**Which crystal fits? A target bulk modulus among crystals that contain germanium**

The task is to find a crystal among 11 crystals that contain germanium whose bulk modulus is 53.3 GPa. A deviation of 5.0 GPa is allowed. We calculate one candidate after another with PBEsol in the unnamed code.

The formation energy of each candidate was calculated earlier. The next table gives these values.

| candidate | structure | formation energy (eV/atom) |
|---|---|---|
| Ti6SiGe2 | P-62m | -0.720 |
| SiGe2Sn3 | P3m1 | 0.068 |
| Pd6SiGe2 | P-62m | -0.660 |
| Ti3TaSi2Ge2 | Pmmm | -0.473 |
| SiGe2Pb3 | P3m1 | 0.344 |
| BaGe5 | P6/mmm | -0.249 |
| Ti3MoGe2 | P-3m1 | -0.558 |
| Ti3NbSi2Ge2 | Pmmm | -0.510 |
| Si2Ge3C | P3m1 | 0.395 |
| CoGe2 | fluorite | -0.210 |
| Si3Ge2SnN8 | Cc | -0.588 |

Among crystals that contain germanium, a higher formation energy mostly goes with a lower bulk modulus. This is known from earlier results. It guides the choice of candidates.

1. First comes Ti6SiGe2. The calculated bulk modulus is 144.4 GPa.
2. Too high. We move to a higher formation energy and choose SiGe2Sn3 (0.068 eV/atom). The result is 55.5 GPa.

The tolerance is met. We have found the crystal we were looking for.